This search covered 10 indium-doped crystals that contain carbon and sought a substitution energy of -0.946 eV, within 0.200 eV. Each candidate was calculated individually with PBE using VASP. Earlier calculations had provided the distance to the site's neighbours for every candidate, as summarised in the following table.

```
candidate	crystal structure	defect	mean distance to neighbours (Å)
SiC	I-4m2	In-doped, −1.2% biaxial strain in the (001) plane, cell of 32 atoms	2.1351
HfTaAlC	P-3m1	In-doped, cell of 32 atoms	3.0932
Nb2MoCN2	P-6m2	In-doped, cell of 24 atoms	2.3130
KAgMo2C2	P-6m2	In-doped, cell of 24 atoms	3.0979
SiPbC2	P-4m2	In-doped, cell of 32 atoms	2.2511
Si4Ge3C	P-43m	In-doped, cell of 32 atoms	2.2995
SiGe2C3	Cm	In-doped, cell of 36 atoms	2.2301
Si4Ge5Sn2C	Cm	In-doped, cell of 24 atoms	2.2574
Si3C	R3m	In-doped, cell of 28 atoms	2.3472
HfTiSi2C4	P3m1	In-doped, cell of 32 atoms	2.2284
```

Among indium-doped crystals that contain carbon, a larger distance to the site's neighbours had mostly gone with a lower substitution energy in earlier results, and this was used to select the next candidate.

The first candidate was In-doped HfTiSi2C4, with a calculated substitution energy of 2.761 eV.

As the result was too high, In-doped HfTaAlC followed, with a larger distance to the site's neighbours of 3.0932 Å. It gave 0.359 eV.

This result was too high, so a crystal with a larger distance to the site's neighbours was taken next: In-doped KAgMo2C2, with 3.0979 Å, gave -0.971 eV.

The search among crystals ended here, as this candidate matched the target within the tolerance.